## Matching a required maximum zone-centre phonon frequency without LO shift within a set of crystals of space group P3m1

Which of 13 crystals of space group P3m1 has a maximum zone-centre phonon frequency without LO shift of 364 cm⁻¹, within 10 cm⁻¹? The maximum zone-centre phonon frequency without LO shift is calculated with LDA in SIESTA, one candidate at a time. Each candidate's mean atomic mass, known beforehand, is listed below.

```
candidate	mean atomic mass (u)
CdHgSeS	106.01
AlGaSbAs	73.35
GaInAsN	68.37
LiInS2	46.47
MgHgO2	64.22
Ca2BiI	104.01
Sn3TeSeS	99.13
Zn2PI	72.16
Li4I3Cl	55.49
HfSnSO	86.31
AlGaSbP	62.36
Cd4TeSe2S	95.91
GaInSbP	84.32
```

Past results for crystals of space group P3m1: where the mean atomic mass is higher, the maximum zone-centre phonon frequency without LO shift is mostly lower. Choosing candidates on that basis.

For GaInSbP, taken first, the calculated maximum zone-centre phonon frequency without LO shift is 313 cm⁻¹.

The value is too low, so the next pick has a lower mean atomic mass. AlGaSbAs, with 73.35 u, gives 332 cm⁻¹.

Linear estimate from the last two results: target near a mean atomic mass of 54.87 u. Closest remaining candidate is Li4I3Cl (55.49 u). Result: 383 cm⁻¹.

From a linear estimate the target should lie at a mean atomic mass of about 62.14 u. The nearest candidate still untried is AlGaSbP, at 62.36 u, which gives 389 cm⁻¹.

The result for AlGaSbP moved away from the target, against the rule of thumb, so mean atomic mass is not all that counts. Carrying on. Going to a higher mean atomic mass because the value is too high: GaInAsN, mean atomic mass 68.37 u, result 553 cm⁻¹.

Against the rule of thumb, GaInAsN ends up further from the target. Evidently the mean atomic mass alone does not decide it. Continuing the search. Since the last result is too high, tried Zn2PI (a higher mean atomic mass, 72.16 u) and got 365 cm⁻¹.

This crystal meets the target of 364 cm⁻¹. Search ended after six runs.